This search looked for a crystal among 10 crystals of three elements with a density of states near the Fermi level of 0.55 states/eV per atom, within 0.03 states/eV per atom. The density of states near the Fermi level was computed one candidate at a time, with PBEsol in Quantum ESPRESSO 7.5. All crystals had first been relaxed with PBE+D3(BJ), and these structures were then used for the calculations.

The known mean atomic mass of the candidates is listed in the next table.

```
candidate  structure  mean atomic mass (u)
Re2Te3Se        P3m1                139.03
TaSeS          P-6m2                 97.33
VReS4          P-6m2                 60.90
NbMoS4         P-6m2                 52.85
B3SbN4          Pmm2                 26.28
NbBrN           P3m1                 62.27
ReTeSe         P-6m2                130.93
NbTeS            R3m                 84.19
NiSbTe4         P2/m                115.14
Ti2SeS3         P3m1                 45.15
```

Earlier results for crystals of three elements showed that those with a higher mean atomic mass mostly had a higher density of states near the Fermi level, and this was used to guide the choice of candidates.

1. I started with NbBrN, which gave 1.06 states/eV per atom.
2. This was too high, so a crystal with a lower mean atomic mass was chosen next: B3SbN4, whose mean atomic mass was 26.28 u. It gave 0.22 states/eV per atom.
3. The last two results, joined by a straight line, pointed to a mean atomic mass of about 40.42 u. The next candidate was therefore Ti2SeS3, with 45.15 u, and it gave 0.25 states/eV per atom.
4. This was too low, so a crystal with a higher mean atomic mass was chosen next: VReS4, whose mean atomic mass was 60.90 u. It gave 0.87 states/eV per atom.
5. A linear estimate from the last two results placed the target at a mean atomic mass of about 52.77 u. The nearest candidate left was NbMoS4 (52.85 u), which gave 0.43 states/eV per atom.

The search was stopped because no untried candidate had a mean atomic mass between 52.85 u and 60.90 u, which was the range where the results and the search rule placed the wanted crystal. The nearest value found was 0.43 states/eV per atom, for NbMoS4.